## Searching among crystals that contain scandium for a crystal with a chosen formation energy

Calculations at the vdW-DF level in SIESTA are used here to find, one by one, which of 12 crystals that contain scandium has a formation energy of -2.155 eV/atom, within 0.100 eV/atom.

Each candidate's mean nearest-neighbour distance, taken from earlier calculations, appears in the following table.

| candidate | mean nearest-neighbour distance (Å) |
|---|---|
| ScHf5 (P-62m) | 3.15 |
| ScAl2InO6 (Imm2) | 1.96 |
| ScTaPb2O6 (Amm2) | 2.09 |
| Sc4In3N7 (R3m) | 2.31 |
| ScTi5 (P-62m) | 2.92 |
| ScN (rock salt) | 2.28 |
| ScAl3O6 (R3) | 1.91 |
| ScNbPb2O6 (Amm2) | 2.08 |
| LaScO3 (I4/mcm) | 2.18 |
| Sc4In3N7 (R-3m) | 2.31 |
| ScTa5 (P-62m) | 2.96 |
| NaScO2 (I4_1/amd) | 2.15 |

In earlier results for crystals that contain scandium, mean nearest-neighbour distance and formation energy mostly rise together: a larger mean nearest-neighbour distance goes with a higher formation energy. This guides the choice. A first calculation on LaScO3 yields -3.768 eV/atom. Since the result is too low, ScTi5 is chosen next for its larger mean nearest-neighbour distance of 2.92 Å, and it gives 0.020 eV/atom. Since the result is too high, ScN is chosen next for its smaller mean nearest-neighbour distance of 2.28 Å, and it gives -2.218 eV/atom. This crystal is the one that was looked for, and the search ends here.